This study addressed the biaxial strain in the (0001) plane required for a mean nearest-neighbour distance of 2.5610 Å in NaS (P6_3/mmc), within 0.0020 Å. The mean nearest-neighbour distance was calculated with PBE using SIESTA 5.4.2. Only the settings 0, +1, +2 and +3 % were available for the calculations.

The first run, at +2 %, gave 2.5803 Å.

Because stretching a crystal usually moves its atoms apart and the last result was too high, the search proceeded to 0 %. This run gave 2.5600 Å.

The target was met at 0 %, with 2.5600 Å, after two runs.